Screening films that contain zinc for a target electron affinity

Target: an electron affinity of 3.323 eV, within 0.080 eV, among 12 films that contain zinc. Each candidate is calculated in turn with r2SCAN+D4 in the unnamed code.

For each candidate, the band gap is already known from earlier calculations:

```
candidate          crystal structure    film  band gap (eV)
SrZnO2(010)                     Pnma   5.0 Å            1.5
ZnTe(110)                zinc blende   6.6 Å            1.9
ZnHgSe2(100)                  Pna2_1  14.3 Å            1.1
Mg2Zn3Te5(010)                   R3m   6.6 Å            2.4
Zn2Cd2SeS3(11-20)                R3m   8.0 Å            2.3
Zn2GaNO2(100)                 Cmc2_1   4.8 Å            2.1
MgZnO2(110)                   P4/mmm  17.0 Å            2.0
ZnCdO2(110)                   P4/mmm   4.5 Å            0.4
ZnCd3O4(010)                    C2/m   4.9 Å            0.2
ZnBe3TeSe2S(010)                  Cm   3.8 Å            2.3
ZnHgO2(11-20)                   P3m1   6.8 Å            1.5
Mg3ZnO4(110)                  P4/mmm  10.6 Å            3.1
```

Within films that contain zinc, the band gap and the electron affinity have tended to move in opposite directions: those with a larger band gap mostly have a smaller electron affinity. This informs the choice.

Mg3ZnO4(110) was calculated first and gives 1.818 eV. Too low. Moving to a smaller band gap, the next candidate is ZnTe(110) (1.9 eV), which gives 3.569 eV. Drawing a straight line through the last two points places the target near a band gap of 2.1 eV. Zn2GaNO2(100) (2.1 eV) is nearest among those left and gives 3.491 eV. On a linear estimate, the target corresponds to a band gap of about 2.5 eV. Running Mg2Zn3Te5(010), the closest remaining candidate at 2.4 eV, gives 3.286 eV. That matches the target of 3.323 eV, and the search ends after four runs.